Sheets that contain selenium: looking for a given electron affinity

This search goes through 16 sheets that contain selenium to find one with an electron affinity of 5.05 eV within 0.08 eV. Candidates are calculated one by one using r2SCAN in GPAW 26.7.0. The geometries come from an earlier relaxation with PBE+D3(BJ). From earlier calculations we already know the band gap of every candidate. The values are collected here:

| candidate | form | band gap (eV) |
|---|---|---|
| GaSe | turned 180°, Se over Ga | 2.0 |
| HfSe2 | 2 layers | 0.8 |
| MoSeS | 2 layers | 0.9 |
| PtSe2 | parallel, Se over a deeper Se | 0.4 |
| GeSnSe4 | 2 layers | 0.4 |
| InSe | parallel, Se over Se | 1.6 |
| Bi2Te2Se | turned 180°, Te over Te | 1.0 |
| HfSn3Se8 | single layer | 0.3 |
| Hf2TiSe6 | single layer | 0.3 |
| Bi2Se3 | 2 layers | 0.7 |
| Sb2Te2Se | 3 layers | 0.4 |
| Ga2SeS | 2 layers | 2.2 |
| Al2SeS | single layer | 2.4 |
| MoSe2 | 4 layers | 1.0 |
| SnSe2 | parallel, Se over Se | 1.0 |
| ZrSe2 | 4 layers | 0.5 |

For sheets that contain selenium, earlier results suggest that the band gap and the electron affinity move in opposite directions: a larger band gap mostly means a smaller electron affinity. The choice of candidate follows this rule.

First we calculate Ga2SeS and get 3.68 eV. Since the result is too low, the next candidate should have a smaller band gap. We take MoSeS (0.9 eV) and get 3.74 eV. To bring the result up, we choose HfSn3Se8, whose band gap of 0.3 eV is smaller. Its result is 5.79 eV. The last two results give a linear estimate of about 0.5 eV for the band gap. Of the crystals still left, ZrSe2 is closest at 0.5 eV. Its result is 5.31 eV. Fitting a straight line to the last two results gives a band gap of about 0.6 eV. The best match left is Bi2Se3 (0.7 eV), which comes out at 5.03 eV. That matches the target within the tolerance, and the search ends with this crystal.